Find, with PBEsol in the unnamed plane-wave code, the biaxial strain in the (0001) plane that gives SiC (R3m) a maximum zone-centre phonon frequency without LO shift of 912.97 cm⁻¹ within 1.00 cm⁻¹. Runs can be made at -1, -0.5, 0, +0.5 and +1 % only.

The first run, at 0 %, gives 923.28 cm⁻¹.

This is too high. To find the direction, a second run at -1 % gives 934.06 cm⁻¹.

A linear estimate puts the target at about +0.96 %, so +1 % is next and gives 913.51 cm⁻¹.

The result is close enough to 912.97 cm⁻¹, so the search is complete after three runs.